## The volume per atom of BaCdAsF (P4/nmm) as a function of strain along [001] under uniaxial stress

For BaCdAsF (P4/nmm) I wanted the strain along [001] under uniaxial stress at which the volume per atom reaches 23.98 Å³, within 0.02 Å³. I searched for it with r2SCAN calculations in GPAW. Runs can be done at 0, +1, +2 and +3 % and at no other setting.

At 0 %, the first run gave 23.64 Å³. At this point the result was too low. It is known that stretching a crystal usually gives it more volume, and that told me which side to search on. The next setting was +1 %, with a result of 23.75 Å³. A straight line through the last two runs reaches the target at about +3.1 %. The nearest setting available is +3 %, and it gave 23.98 Å³. Since this lies within the tolerance, no further runs were needed. The search took three runs in total.

All runs mentioned so far are listed below in the order in which they were run.

| strain (%) | volume per atom (Å³) |
|---|---|
| 0 | 23.64 |
| 1 | 23.75 |
| 3 | 23.98 |